Task: find the biaxial strain in the (001) plane at which the volume per atom of AlGa3O6 (Cm) reaches 10.33 Å³, within 0.02 Å³. Calculations with PBEsol in VASP answer this. The available settings are limited to -0.75, 0, +0.75 and +1.5 %. No other values can be run.

The first run, at 0 %, gives 10.23 Å³. Stretching a crystal usually gives it more volume. As the value is too low, +1.5 % is the next setting to try. It gives 10.45 Å³. A linear estimate from the last two runs puts the target at about +0.68 %. The run at +0.75 %, the closest setting, gives 10.34 Å³. With this result inside the tolerance, the search ends. It took three runs.